### Tuning the ionisation energy of AlInAsP (R3m) by thickness of a film with (11-20) faces

The question is which thickness of a film with (11-20) faces brings the ionisation energy of AlInAsP (R3m) to 5.47 eV, within 0.03 eV. It is answered with HSE06@PBE in GPAW. The crystal structures were relaxed with PBEsol before these calculations. Values are available at 4.1, 8.1, 12.2 and 16.3 Å. Other settings have no entries.

The first run, at 4.1 Å, gives 5.97 eV. The first run used a setting at one end of the range. Its result was too high. Only settings on one side are left. The next run uses 8.1 Å and gives 5.68 eV. Still short of the target. We continue in the same direction to 12.2 Å, which gives 5.49 eV. The result is within the tolerance, so no further run is needed.